Target: a formation energy of -0.8514 eV/atom, within 0.0300 eV/atom, among 12 crystals of space group Fm-3m that contain nitrogen. Each candidate is calculated in turn with PET-OMat-S in UPET. Earlier calculations give the mean nearest-neighbour distance of each candidate, listed below.

| candidate | mean nearest-neighbour distance (Å) |
|---|---|
| Ca6PbBiN2 | 2.6644 |
| Sc6Cr2CN | 2.4194 |
| Sc6In2CN | 2.4396 |
| Mn8N | 2.0479 |
| AlFe6SbN2 | 2.0503 |
| Sc6Al2CN | 2.4134 |
| AlFe6BiN2 | 2.1052 |
| Ca6SiBiN2 | 2.6311 |
| Ca6SiGeN2 | 2.6064 |
| In2Co6CN | 2.0770 |
| La6In2CN | 2.8084 |
| Lu2Sc6CN | 2.5086 |

In crystals of space group Fm-3m that contain nitrogen, earlier results link a larger mean nearest-neighbour distance mostly to a lower formation energy. This trend guides which candidate comes next.

The formation energy of In2Co6CN, the first candidate, comes out as -0.0408 eV/atom. The value is above the target. A candidate with a larger mean nearest-neighbour distance, Ca6PbBiN2 at 2.6644 Å, gives -0.9121 eV/atom. The last two results, joined by a straight line, point to a mean nearest-neighbour distance of about 2.6235 Å. The nearest candidate left is Ca6SiBiN2 (2.6311 Å), which gives -0.8414 eV/atom. The result meets the target of -0.8514 eV/atom within tolerance, and the search ends with this crystal after three runs.